Problem: which of 13 crystals that contain zirconium has a maximum zone-centre phonon frequency without LO shift of 812.8 cm⁻¹, within 20.0 cm⁻¹? The maximum zone-centre phonon frequency without LO shift is calculated for one candidate at a time with AM05 in SIESTA. Earlier calculations give the following values of volume per atom for the candidates.

```
candidate                  volume per atom (Å³)
KCaZrBiO6 (F-43m)                          14.3
BaSr2Zr3O9 (P-3m1)                         14.3
BaZrO3 (cubic perovskite)                  14.7
SrZrAg2Sn2 (R3m)                           25.3
Zr2TiNbN4 (Pmmm)                           11.0
KCaZrNbO6 (F-43m)                          13.3
SrZrN2 (R-3m)                              14.4
ZrTiH2 (Pmmm)                              11.2
ZrSiS (P4/nmm)                             16.6
ZrGeO4 (Cmmm)                              11.3
Zr2BC (R-3m)                               13.5
MgZr2As3Cl (P4/mmm)                        21.7
ZrTiPb2O6 (P4/mmm)                         13.3
```

To guide the choice, we use a trend from earlier results for crystals that contain zirconium: those with a larger volume per atom mostly have a lower maximum zone-centre phonon frequency without LO shift. For KCaZrNbO6, the first candidate, the result is 889.9 cm⁻¹. To bring the result down, the search picks a crystal with a larger volume per atom: KCaZrBiO6 (14.3 Å³). It gives 799.9 cm⁻¹. That result matches the target of 812.8 cm⁻¹, and the search stops after two runs.